Among 15 point defects in crystals that contain cobalt, I looked for one with a defect formation energy of 3.308 eV (within 0.200 eV), calculating the candidates one after another with r2SCAN in VASP 6.6.1. Here are the values of maximum shift of a host atom for the candidates, all from earlier calculations:

```
candidate  crystal structure                                      defect  max. shift of a host atom (Å)
BaCoO3              P6_3/mmc                 O vacancy, cell of 29 atoms                          0.156
VAlFeCo                F-43m         Co-on-Fe antisite, cell of 32 atoms                          0.022
CoNiSi4                 R-3m                Co vacancy, cell of 23 atoms                          0.112
CoMo15                 Pm-3m  Mo vacancy (site 2 of 4), cell of 31 atoms                          0.026
Co4Si3Ge                  R3                Si vacancy, cell of 31 atoms                          0.115
Zr4Co7Ge6              Im-3m  Co vacancy (6-fold site), cell of 33 atoms                          0.015
CoBi               NiAs type                Co vacancy, cell of 31 atoms                          0.023
ZrCoBi          half-Heusler         Bi-on-Co antisite, cell of 24 atoms                          0.320
TaCoW2                 F-43m                Ta vacancy, cell of 31 atoms                          0.063
AlCo               CsCl type         Co-on-Al antisite, cell of 32 atoms                          0.017
CaCo2P2               I4/mmm          P-on-Co antisite, cell of 25 atoms                          0.176
CoIrSi4               P4/mmm           Co interstitial, cell of 25 atoms                          0.111
TaCo2Ru               P4/mmm         Ru-on-Ta antisite, cell of 32 atoms                          0.061
CoNi2Si6              I4/mmm         Si-on-Co antisite, cell of 36 atoms                          0.118
Cr2CoO4               spinel                Cr vacancy, cell of 27 atoms                          0.225
```

Among point defects in crystals that contain cobalt, earlier results indicate that a larger maximum shift of a host atom usually goes with a higher defect formation energy. That trend is used to guide the search.

First up is the Co-on-Fe antisite in VAlFeCo, with a result of −0.534 eV.

As the result lies below the target, the search continues with the P-on-Co antisite in CaCo2P2, where the maximum shift of a host atom is larger at 0.176 Å, and obtains 3.288 eV.

This is the one we were after, which ends the search after two runs.